**Dependence of the volume per atom of MgGeN2 (P3m1) on biaxial strain in the (0001) plane**

This section finds the biaxial strain in the (0001) plane giving MgGeN2 (P3m1) a volume per atom of 11.81 Å³, within 0.02 Å³, using PET-MAD-S 1.6 calculations in UPET. The data set contains runs at -0.8, 0, +0.8 and +1.6 % and at no other settings.

Starting value: 11.96 Å³ at 0 %. Value so far: too high. Physically, stretching a crystal usually gives it more volume. The search therefore moves to −0.8 %, with the result 11.80 Å³. The result matches 11.81 Å³ within the tolerance. The search ends after two runs.